At what strain along [010] under uniaxial stress does Hf4Ti3N7 (C2/m) have a density of 10.42 g/cm³, to within 0.01 g/cm³? I find out with calculations in VASP 6.6.1, using r2SCAN. Only the settings -2, -1, 0, +1 and +2 % are open to calculation.

The first run, at −1 %, gives 10.57 g/cm³. With the value too high at this point, I use the fact that stretching a crystal usually lowers its density. Accordingly I run 0 % next, which gives 10.52 g/cm³. From the last two runs, a straight line points to about +2.0 %. At +2 %, the nearest available setting, the result is 10.42 g/cm³. This result lies close enough to 10.42 g/cm³, and the search ends after three runs.